In this example we want to find the strain along [010] under uniaxial stress at which the volume per atom of TaNbW2Mo2 (Amm2) comes to 16.19 Å³, within 0.01 Å³. We answer this with calculations using PBEsol in VASP 6.6.1. Only -2, -1, 0, +1 and +2 % are available as settings for the runs, and any answer must be chosen from among them.

The first run is made at -2 % and gives a value of 16.00 Å³. Since the result so far is too low and since stretching a crystal usually gives it more volume, the sensible next step is -1 %. Running it gives 16.05 Å³. A straight line through the last two runs reaches the target at about +1.8 %. The nearest setting available is +2 %, and it gives 16.23 Å³. From a linear estimate based on the latest two runs, the target should be reached at about +1.3 %. We choose +1 % as the nearest setting and obtain 16.17 Å³. Here the search ends without a match. The settings +1 % and +2 % sit next to each other, and the target 16.19 Å³ falls between their results, but both miss it by more than the tolerance allows. The nearest is +1 %, which gives 16.17 Å³, and drawing a straight line between the two results suggests the target would be met at about +1.3 %.